### On the biaxial strain in the (0001) plane required for a given density of NbSbS4 (P-6m2)

Calculations with PBE+D3(BJ), performed in the unnamed plane-wave code, are used to determine the biaxial strain in the (0001) plane at which NbSbS4 (P-6m2) attains a density of 4.63 g/cm³, to within 0.01 g/cm³. The set of settings at which calculations were possible is limited to -1, 0, +1 and +2 %.

A first run is made at 0 %, giving 4.69 g/cm³.

The search has so far produced a value that is too high. As stretching a crystal usually lowers its density, the next run is made at +1 %, which returns 4.63 g/cm³.

Since this agrees with the target of 4.63 g/cm³ to within the tolerance, the search concludes after two runs.